It is to be found which of 15 crystals of space group I4/m reaches an elastic constant C12 of 110.92 GPa to within 6.00 GPa. For this, r2SCAN calculations in the unnamed code are run on one candidate at a time.

Earlier calculations provide the formation energy of every candidate, as shown below.

```
candidate	formation energy (eV/atom)
Cu4W	0.401
ThIn4C4	0.582
TaAg4	0.410
Sn4S5	-0.405
Ti5Se4	-1.186
Zr5Se4	-1.289
Co4W	0.112
Ba2AgSbO6	-1.904
Hf5Se4	-1.060
Sr2LiRuO6	-2.076
Ni4W	-0.062
Au4W	0.450
TaPt4	-0.593
ThAl4C4	-0.389
Nb5Se4	-0.802
```

For crystals of space group I4/m, it is known from earlier results that a higher formation energy mostly goes with a higher elastic constant C12. Candidates are chosen with this in mind.

A first calculation was made for Ni4W, giving 193.07 GPa. Since the result was too high, Zr5Se4 was chosen next for its lower formation energy of -1.289 eV/atom. A value of 67.08 GPa was obtained. A linear estimate from the last two results places the target near a formation energy of -0.862 eV/atom. The closest remaining candidate is Nb5Se4, at -0.802 eV/atom, for which 116.23 GPa was obtained. With this result, the crystal sought is identified, and the search is stopped.